### Screening crystals that contain nitrogen for a target formation energy

This search covers 12 crystals that contain nitrogen. The target formation energy is -0.3735 eV/atom, within 0.0600 eV/atom. Candidates are calculated one after the other with PBEsol in SIESTA 5.4.2. Known values of volume per atom from earlier calculations are given in the table for each candidate.

<table>
<tr><th>candidate</th><th>volume per atom (Å³)</th></tr>
<tr><td>Nb4WC2N3 (P-6m2)</td><td>10.750</td></tr>
<tr><td>Ge2SnN4 (P2_1/m)</td><td>14.034</td></tr>
<tr><td>ZrNbN2 (P-6m2)</td><td>11.140</td></tr>
<tr><td>MgVN2 (P6_3/mmc)</td><td>9.118</td></tr>
<tr><td>Al2B2P3N (Pm)</td><td>13.646</td></tr>
<tr><td>Y6ScAlN8 (R-3m)</td><td>13.227</td></tr>
<tr><td>Ti2AlN (P6_3/mmc)</td><td>12.949</td></tr>
<tr><td>AlGa5SbN5 (Cm)</td><td>14.103</td></tr>
<tr><td>ZrVN2 (R-3m)</td><td>10.163</td></tr>
<tr><td>Al2WMoN4 (P3m1)</td><td>11.113</td></tr>
<tr><td>Li5TiAs2N (P4/mmm)</td><td>13.591</td></tr>
<tr><td>NaN3 (R-3m)</td><td>14.673</td></tr>
</table>

The choice uses a trend seen before in crystals that contain nitrogen. Crystals of this kind with a larger volume per atom mostly have a higher formation energy.

Run 1 is for Y6ScAlN8. It gives -1.9728 eV/atom. Too low. So the next candidate has a larger volume per atom. This is NaN3, at 14.673 Å³. Result: -0.2984 eV/atom. A straight line through the last two results puts the target at a volume per atom of about 14.608 Å³. Of the candidates left, AlGa5SbN5 comes nearest with 14.103 Å³, and it gives -0.4945 eV/atom. Status after three runs: no crystal found. The wanted volume per atom lies between 14.103 Å³ and 14.673 Å³, according to the data and the search rule. No candidate left to try has a volume per atom in this window. The closest result came from NaN3 (-0.2984 eV/atom).